# Screening of crystals that contain vanadium for a target Young's modulus

From 8 crystals that contain vanadium, a crystal with a Young's modulus of 388.30 GPa, within 10.00 GPa, was sought. Each candidate was calculated individually with LDA in the unnamed code. Previously calculated values of the formation energy for the candidates are summarised below.

\begin{tabular}{lrr}
\hline
candidate & structure & formation energy (eV/atom) \\
\hline
Nb2VB3 & I4/mmm & -0.50 \\
V4N3O & Pm-3m & -1.50 \\
V2Cd2O7 & C2/m & -2.19 \\
Ta2VN3 & R32 & -1.53 \\
YScV2O8 & I-4 & -3.26 \\
VPt3 & Cu3Au type & -0.44 \\
V4FeCuO12 & P-1 & -2.25 \\
V2Mn2O7 & C2/m & -2.24 \\
\hline
\end{tabular}

Among crystals that contain vanadium, earlier results showed that the Young's modulus was mostly higher where the formation energy was higher, and candidates were chosen accordingly.

1. The initial candidate, YScV2O8, gave a Young's modulus of 157.29 GPa.
2. The result was too low, so a crystal with a higher formation energy was chosen next: V2Cd2O7, with a formation energy of -2.19 eV/atom. It gave 79.38 GPa.
3. The rule of thumb failed for V2Cd2O7, whose result lay further from the target. The formation energy alone was therefore not decisive, and the search went on. As the last result was too low, the search moved to a higher formation energy and took Nb2VB3 (-0.50 eV/atom), giving 393.49 GPa.

With this result, the crystal that was looked for had been found.